A longitudinal speed of sound of 7.36 km/s, within 0.20 km/s, is sought among 13 crystals of three elements. Candidates are calculated one after another with PET-OMat-S in UPET 0.3.1.

The mean nearest-neighbour distance of every candidate is known from earlier calculations. It is listed in the following table.

| candidate | structure | mean nearest-neighbour distance (Å) |
|---|---|---|
| ScTaO4 | I4_1md | 2.00 |
| Zr2TeSe | Amm2 | 2.79 |
| MgSnS2 | P4/mmm | 2.80 |
| Si3Ge3N8 | R3 | 1.77 |
| Cu5Au3Sn8 | Pm | 2.65 |
| Nb4CN4 | I4/m | 2.13 |
| TaNbP2 | Pc | 2.54 |
| CoNi2Pd | Pmm2 | 2.51 |
| LaClO | P4/nmm | 2.66 |
| LaZnCu | Imm2 | 2.79 |
| Al7As5P2 | R3m | 2.44 |
| ZrVZn | Imma | 2.66 |
| TaNbN2 | Pm | 2.09 |

In crystals of three elements, the mean nearest-neighbour distance and the longitudinal speed of sound mostly move in opposite directions, as earlier results show. Those with a larger mean nearest-neighbour distance thus tend to have a lower longitudinal speed of sound. This guided the search.

1. First, ZrVZn is tried. It gives a longitudinal speed of sound of 5.31 km/s.
2. This lies below the target. A smaller mean nearest-neighbour distance is needed. Nb4CN4 has 2.13 Å and gives 7.31 km/s.

This is the crystal that was looked for. No further crystals were checked.